# HSeC2 (C2/c): the pressure that gives a chosen volume per atom

The volume per atom of HSeC2 (C2/c) is to be brought to 13.3 Å³, within 0.1 Å³, by choosing the pressure. The calculations use the unnamed code with r2SCAN+D3(BJ). Calculations can be done at 2, 4, 6 and 8 GPa and at no other setting.

A first calculation at 6 GPa yields 11.8 Å³. It is known that pressure lowers the volume per atom. With the current value too low, the search continues at 2 GPa, which yields 13.3 Å³. This agrees with 13.3 Å³ to within the tolerance, and the search is complete.